Screening crystals of space group R3m for a target minimum direct gap

We looked for a crystal with a minimum direct gap of 4.23 eV, give or take 0.20 eV, among 11 crystals of space group R3m. Candidates were calculated one by one with WC in GPAW. Before these calculations, all structures had been relaxed with PBEsol. The candidates and their known values of mean atomic mass are listed below.

```
candidate    mean atomic mass (u)
Cd2SeS                      83.96
GaBSbAs                     69.30
NaAsTeSe                    76.12
GaB3SbN3                    33.24
CaTiO2F2                    26.32
ZnHgSeS                     94.25
TiSi3O8                     21.68
CaZrO2F2                    33.55
Sr3LaTa3O12                 59.82
CaHfO2F2                    48.09
HfSiC2                      57.65
```

Earlier results for crystals of space group R3m show that those with a higher mean atomic mass mostly have a smaller minimum direct gap. This helps decide which candidate to try next.

The first candidate is Cd2SeS, with a minimum direct gap of 0.56 eV.

The result is below the target, so the next candidate should have a lower mean atomic mass. CaTiO2F2, with 26.32 u, comes out at 2.87 eV.

Since that is too low, we pick TiSi3O8, whose mean atomic mass is lower at 21.68 u. Its result is 4.39 eV.

This crystal is the one we were after, and the search ends.